Here are 12 crystals that contain tantalum. We want one whose volume per atom comes to 10.343 Å³, within 0.200 Å³. Candidates are calculated one after another with PBE in VASP. For every candidate, the mean atomic mass is already known:

| candidate | structure | mean atomic mass (u) |
|---|---|---|
| Ti2TaNbO8 | C222 | 41.5 |
| HfTa3C4 | Pmmm | 96.2 |
| ZrTaSi2 | Pmm2 | 82.1 |
| TiTaN2 | R-3m | 64.2 |
| TaNb2N3 | P-3m1 | 68.1 |
| TaNb2AlCo8 | Cm | 72.1 |
| TaVCo | Amm2 | 96.9 |
| Ba2HfTaO6 | P4/mmm | 73.0 |
| Ta3NbFe2C | Fd-3m | 108.5 |
| TaAl2Ru3 | P4/mmm | 89.7 |
| Ta2V2Pd9Rh3 | P-6m2 | 108.1 |
| Zr3Ta3Ga4 | Amm2 | 109.5 |

In earlier results for crystals that contain tantalum, those with a higher mean atomic mass mostly had a larger volume per atom. This rule shapes which candidate comes next. The first calculation is for HfTa3C4. It yields 11.505 Å³. This is above the target. A candidate with a lower mean atomic mass should help, and TaAl2Ru3 has one, at 89.7 u. Its result is 14.438 Å³. Against expectation, the result for TaAl2Ru3 drifts away from the target. So the mean atomic mass is only part of the picture. The search carries on. Since the value is above the target, TiTaN2 is chosen next for its lower mean atomic mass of 64.2 u. It yields 10.223 Å³. That makes this crystal the answer. It took three runs to find it.